# Dependence of the volume per atom of Zn2SeS (P-4m2) on the biaxial strain in the (001) plane

At what biaxial strain in the (001) plane does the volume per atom of Zn2SeS (P-4m2) come to 22.13 Å³, within 0.03 Å³? To find out, calculations were run with CHGNet 0.3.0 in the chgnet package. Calculations are available only at the settings -1, 0, +1 and +2 %.

The initial run is made at 0 % and gives 21.79 Å³. The value so far is too low. Since stretching a crystal usually gives it more volume, the next run used +1 %, which gave 22.00 Å³. From the last two runs, a linear estimate puts the target at roughly +1.6 %. At +2 %, the nearest setting available, the result is 22.14 Å³. This is close enough to the target of 22.13 Å³, and the search stops.